The density of TiNbN2 (P4/mmm) as a function of biaxial strain in the (001) plane

Using WC in SIESTA 5.4.2, we look for the biaxial strain in the (001) plane at which TiNbN2 (P4/mmm) reaches a density of 6.935 g/cm³, allowing a deviation of 0.010 g/cm³. It is worth keeping in mind that the runs are limited to a fixed set of settings, namely -2.4, -1.6, -0.8 and 0 %.

A first calculation at -0.8 % yields 7.026 g/cm³. As stretching a crystal usually lowers its density, and the present value is too high, the search moves towards 0 %. With this setting we obtain 6.938 g/cm³. The result therefore meets the target of 6.935 g/cm³ within the tolerance, and we end the search.